Here the task is to find, among 10 single layers, a crystal whose electron affinity is 4.662 eV, with a tolerance of 0.050 eV. Each candidate is calculated separately with PW91, running PySCF. These values rest on structures that had already been relaxed, using PBEsol rather than the present method.

I start from the band gap of the candidates, which is known from earlier calculations:

```
candidate  band gap (eV)
Bi3SbTe6           0.881
CrSnTe3            0.241
CrGeTe3            0.341
CuBrCl             0.822
BiSbTe2S           0.849
HgPSe2S            1.478
WMoSe4             1.577
WMoTe4             1.192
WMoTe2Se2          1.340
SrIBr              4.678
```

Among single layers, a larger band gap has mostly gone with a smaller electron affinity in earlier results, so I let that steer the search. I start with SrIBr, whose electron affinity comes out at 2.414 eV. Too low, then. I move to WMoSe4, whose band gap is smaller at 1.577 eV, and get 3.578 eV. That is too low, so I turn to a crystal with a smaller band gap: CrSnTe3, at 0.241 eV. It gives 4.700 eV. That is within the tolerance, so this is the crystal I was looking for.